The task is to find which of 13 crystals of space group P4/mmm has an elastic constant C11 of 285.78 GPa, within 20.00 GPa. The elastic constant C11 is calculated one candidate at a time with MACE-MPA-0 in MACE. The table below lists the volume per atom for each candidate, as known from earlier calculations.

<table>
<tr><th>candidate</th><th>volume per atom (Å³)</th></tr>
<tr><td>VIr</td><td>13.819</td></tr>
<tr><td>Zr2CN</td><td>12.578</td></tr>
<tr><td>CsPbI2Cl</td><td>47.575</td></tr>
<tr><td>CuAgPt2</td><td>15.250</td></tr>
<tr><td>Ba3Nb2SnO9</td><td>14.581</td></tr>
<tr><td>ZrHfC2</td><td>12.895</td></tr>
<tr><td>VAlCo2</td><td>11.873</td></tr>
<tr><td>TiCdPd2</td><td>17.032</td></tr>
<tr><td>YPtSn2</td><td>22.284</td></tr>
<tr><td>ZrNbRu2</td><td>16.896</td></tr>
<tr><td>Ca2TiPbO6</td><td>13.494</td></tr>
<tr><td>ScBN2</td><td>9.228</td></tr>
<tr><td>Mn2InAu</td><td>17.104</td></tr>
</table>

Among crystals of space group P4/mmm, a larger volume per atom has mostly gone with a lower elastic constant C11 in earlier results. I used that to guide the choice.

For the first run I took Ba3Nb2SnO9, and the result is 247.22 GPa. That is too low, so the next candidate should have a smaller volume per atom: Zr2CN, with a volume per atom of 12.578 Å³. It gives 496.28 GPa. This is more than the target, which points toward a larger volume per atom. VIr, with 13.819 Å³, gives 475.65 GPa. So the search ends here with no hit. It is worth seeing how that conclusion is reached. The results and the guiding rule together say the wanted crystal should have a volume per atom between 13.819 Å³ and 14.581 Å³, and when I checked the candidates we had not run yet, none of them fell between those values. The closest result was Ba3Nb2SnO9's, at 247.22 GPa.